To determine the pressure that gives NaTi2BiO6 (P4mm) a density of 6.4 g/cm³ (within 0.1 g/cm³), I performed calculations with LDA in VASP 6.6.1. Calculations are available only at the following settings: 0, 2, 4 and 8 GPa.

A first calculation at 0 GPa yields 6.0 g/cm³. The value so far is too low. Since pressure raises the density, I move to 2 GPa, which gives 6.1 g/cm³. On a linear estimate from the last two runs, the target lies at about 8.0 GPa. The next run was therefore at 8 GPa, which is as close as the settings allow, and it gives 6.4 g/cm³. I thus arrive at 8 GPa, where the value of 6.4 g/cm³ satisfies the target of 6.4 g/cm³.